To find which of 8 crystals of space group R3m reaches a band gap of 4.25 eV within 0.08 eV, the band gap is calculated for one candidate after another with G0W0@PBE in ABINIT. Before these calculations, all structures were relaxed with r2SCAN. Known values of mean atomic mass for the candidates:

```
candidate  mean atomic mass (u)
AgAsO3                       46
AgPO3                        37
AgNO3                        34
KNbO3                        36
BaCO3                        39
KNbSe3                       74
CaTiO3                       27
BaTiO3                       47
```

Among crystals of space group R3m, a higher mean atomic mass mostly goes with a smaller band gap, according to earlier results. The search uses this.

1. For KNbO3, the first candidate, the band gap comes out as 3.64 eV.
2. This is too low, so the next candidate has a lower mean atomic mass: AgNO3, with 34 u. It gives 4.21 eV.

This is the crystal that was looked for, after two runs.